## Searching over pressure for a target density in Ga2InBN4 (Cm)

Here we search for one setting. What pressure brings the density of Ga2InBN4 (Cm) to 6.03 g/cm³? We accept any result within 0.03 g/cm³. The runs use MACE with MACE-MPA-0. Keep in mind that we cannot pick any setting we like. Runs exist for 0, 5, 10 and 20 GPa and nothing else.

Our starting point is 10 GPa. There the value is 6.38 g/cm³. We are too high at the moment. Recall that pressure raises the density. This points us to 0 GPa, which gives 6.04 g/cm³. That meets the tolerance. No further runs are needed.